Setting the strain along [0001] under uniaxial stress to obtain a given transverse strain for Te (P3_121)

For Te (P3_121), we search for the strain along [0001] under uniaxial stress that gives a transverse strain of -0.20 %, within 0.04 %, using PET-OMat-S as implemented in UPET 0.3.1. We compute this quantity only at -1, -0.5, +0.5 and +1 %.

We start at -0.5 % and obtain 0.22 %.

The value so far is too high. Since a crystal that is stretched in one direction usually shrinks across it, the next run uses +0.5 %, which gives -0.22 %. The result meets the tolerance, and no further runs are needed.